## Zn2CdSe2S (Cm): finding the strain along [100] under uniaxial stress that gives the wanted uniaxial stress

We look for the strain along [100] under uniaxial stress at which the uniaxial stress of Zn2CdSe2S (Cm) reaches 0.400 GPa, within 0.080 GPa, and answer this with PET-OMat-S calculations in UPET 0.3.1. At present the workflow accepts just the settings -1, -0.5, +0.5 and +1 %.

At −1 %, the first calculation yields −0.757 GPa. The result so far is too low. Since more stretching needs more tensile stress, the search moves to −0.5 %, which gives −0.361 GPa.

By a linear estimate, the target lies at about +0.46 %. The run at +0.5 %, the nearest available setting, gives 0.428 GPa. This falls within the tolerance, which completes the search in three runs.